Locating a target value of minimum direct gap among crystals of space group P3m1

Which of 8 crystals of space group P3m1 has a minimum direct gap of 1.3 eV within 0.1 eV? To answer this, candidates were calculated one after another using HSE06@PBE as implemented in GPAW 26.7.0. Structural relaxation had been carried out with PBE before the present calculations.

The table below lists the candidates together with their mean atomic mass, which is known in advance.

| candidate | mean atomic mass (u) |
|---|---|
| MgZn2HgS4 | 60.5 |
| InAgPCl | 72.3 |
| MgPb2SeS2 | 97.0 |
| AlBP2 | 24.9 |
| Si3GeO8 | 23.7 |
| Sn3CO8 | 41.3 |
| AlBPN | 20.7 |
| B2SbAs | 54.6 |

For crystals of space group P3m1, earlier calculations indicate that the minimum direct gap is mostly smaller where the mean atomic mass is higher. This relation informed the order in which candidates were examined. Starting with MgZn2HgS4, the calculated minimum direct gap is 1.9 eV. As the result exceeds the target, we turned to InAgPCl, whose mean atomic mass is higher (72.3 u). The calculated value is 1.6 eV. Being above the target, this result points to a higher mean atomic mass. MgPb2SeS2, with 97.0 u, was therefore calculated next and gives 1.2 eV. This is the crystal sought, identified after three runs.